### Strain along [11-20] under uniaxial stress as a control parameter for the minimum direct gap of InSe (P6_3/mmc)

We want to find the strain along [11-20] under uniaxial stress at which InSe (P6_3/mmc) has a minimum direct gap of 0.34 eV, to within 0.01 eV. The calculations are done with LDA in CP2K 2026.2. In this protocol, the allowed settings are fixed to -1, -0.5, 0, +0.5 and +1 %. Intermediate settings cannot be run.

We begin with 0 %, which yields 0.28 eV. The value is below the target. A single run does not show the direction, so we try -0.5 % next and obtain 0.31 eV. Drawing a straight line through the last two results, we expect the target near -1.00 %. The closest setting we can use is -1 %. It gives 0.34 eV. The result is within the tolerance, which completes the search. In total we made three runs.